**Finding the pressure at which NaLiTa2S6 (R32) reaches a target lattice parameter a**

For NaLiTa2S6 (R32), we look for the pressure that brings the lattice parameter a to 6.2924 Å, within 0.0100 Å. The runs are done with PBEsol in VASP. Runs can only be done at 0, 5, 10, 15 and 20 GPa. Nothing in between is available.

We start at 0 GPa and obtain 6.5095 Å. So far the result is too high. It is known that pressure usually shortens the lattice parameters. This points to 10 GPa as the next setting, and it gives 6.3500 Å. The linear estimate from the last two runs puts the target near 13.6 GPa. We run at 15 GPa, the closest setting, and obtain 6.2988 Å. That is close enough to the target of 6.2924 Å, so the search stops here after three runs.